LiCoO2 (R-3m): setting the mean nearest-neighbour distance by means of the pressure

To determine the pressure at which LiCoO2 (R-3m) attains a mean nearest-neighbour distance of 1.933 Å, within 0.001 Å, a series of PBEsol calculations was carried out in VASP 6.6.1. Only the settings 0, 1.5, 3 and 6 GPa can be examined, as the runs are restricted to these values.

Starting at 0 GPa, the calculation gives 1.951 Å. It is known that pressure usually brings the atoms closer together. As the result so far was too high, the search continued with 3 GPa, yielding 1.942 Å. The straight line connecting the two latest results crosses the target at about 6.0 GPa, and the nearest available choice, 6 GPa, gives 1.933 Å. This is close enough to the target of 1.933 Å, and the search ended after three runs.

The following table gathers all of the runs described above, arranged in the order in which they were made.

```
pressure (GPa)  mean nearest-neighbour distance (Å)
0                                             1.951
3                                             1.942
6                                             1.933
```